Of 9 films with (110) faces, which reaches a density of states near the Fermi level of 0.469 states/eV per atom, within 0.030 states/eV per atom? Calculations with r2SCAN+SOC in the unnamed plane-wave code answer this, one candidate at a time. The table gives the mean nearest-neighbour distance of every candidate from earlier calculations.

| candidate | crystal structure | film | mean nearest-neighbour distance (Å) |
|---|---|---|---|
| InAs(110) | rock salt | 16.0 Å | 2.77 |
| VRu(110) | CsCl type | 12.6 Å | 2.52 |
| La2BiTe(110) | I4_1/amd | 9.2 Å | 3.21 |
| ZrHfC2(110) | P4/mmm | 7.0 Å | 2.27 |
| TiRu2Si(110) | Heusler | 10.5 Å | 2.54 |
| Ra(110) | bcc | 17.9 Å | 4.51 |
| TaMoN(110) | P4/nmm | 6.5 Å | 2.15 |
| TaAlCu2(110) | P4/mmm | 10.1 Å | 2.54 |
| TaVC2(110) | P4/mmm | 4.3 Å | 2.06 |

For films with (110) faces, earlier results link a larger mean nearest-neighbour distance to a higher density of states near the Fermi level in most cases. The choice follows this rule.

1. First candidate: La2BiTe(110). Its density of states near the Fermi level comes out as 0.605 states/eV per atom.
2. This is too high, so the next candidate has a smaller mean nearest-neighbour distance: InAs(110), with 2.77 Å. It gives 0.528 states/eV per atom.
3. Following a linear estimate, the target should lie at a mean nearest-neighbour distance of about 2.43 Å. No remaining crystal is closer to this than VRu(110), at 2.52 Å. Its result is 1.273 states/eV per atom.
4. Contrary to the rule of thumb, the result for VRu(110) moved away from the target, which shows that mean nearest-neighbour distance is not all that counts. We are above the target. So we look for a smaller mean nearest-neighbour distance. TaMoN(110), at 2.15 Å, gives 0.489 states/eV per atom.

This is within the tolerance, and the search stops at this crystal after four runs.